# Tuning the volume per atom of Ga2InAs3 (P3m1) by biaxial strain in the (10-10) plane

This search seeks the biaxial strain in the (10-10) plane for which Ga2InAs3 (P3m1) has a volume per atom of 24.515 Å³, with a tolerance of 0.040 Å³. Each run is a PBEsol calculation performed in the unnamed code. Within this study, a crystal can be evaluated at -0.8, 0, +0.8 and +1.6 % only.

The search begins at -0.8 %, where the result is 24.247 Å³. So far the value is too low. It is known that stretching a crystal usually gives it more volume. The search therefore moves to +0.8 %, and the result is 24.747 Å³. A straight line through the last two results reaches the target at about +0.06 %. The nearest available setting, 0 %, gives 24.495 Å³. With 24.495 Å³ at 0 %, the target of 24.515 Å³ is met. The search required three runs.